The question addressed here is what strain along [0001] under uniaxial stress gives GaInBP3 (P3m1) a basal-plane lattice thermal conductivity at 300 K of 7.57 W/(m K), allowing a deviation of 0.20 W/(m K). It is answered by calculations with PET-OMat-S+D3(BJ) in UPET. Calculations are available only at -3, -2, -1 and 0 %.

The search begins at 0 %, where the result is 9.64 W/(m K). With the first run at the outermost setting and its value too high, only settings on the opposite side are left to consider. The next run, at −1 %, gives 8.76 W/(m K). The last two runs, joined by a straight line, point to approximately −2.4 %. At −2 %, the closest available setting, the value is 8.18 W/(m K). From a linear estimate based on the last two runs, about −3.1 % is expected to give the target. The calculation is therefore run at −3 % and returns 7.18 W/(m K). Neither −3 % nor −2 %, the two neighbouring settings whose results enclose 7.57 W/(m K), comes within the tolerance. The nearer result belongs to −3 % and amounts to 7.18 W/(m K). A linear estimate between the two points gives about −2.6 % for the target.